We seek the biaxial strain in the (001) plane at which Al2GeSe (I-42d) attains an effective hole mass of 0.48 mₑ to within 0.01 mₑ, determining it through optB88-vdW calculations in SIESTA 5.4.2. Calculations are available only at -2.4, -1.6, -0.8 and 0 %, so the answer has to be drawn from these settings.

At 0 %, the initial calculation yields 0.56 mₑ. A value that is too high at the very end of the range leaves only the settings on one side to be tried, and the search accordingly moved to −1.6 %, where the result was 0.50 mₑ.

Linear estimation from the two most recent results places the target near −2.13 %. The closest setting on offer is −2.4 %, where the result is 0.48 mₑ. As this result falls within the tolerance around the target of 0.48 mₑ, the search stopped at this point.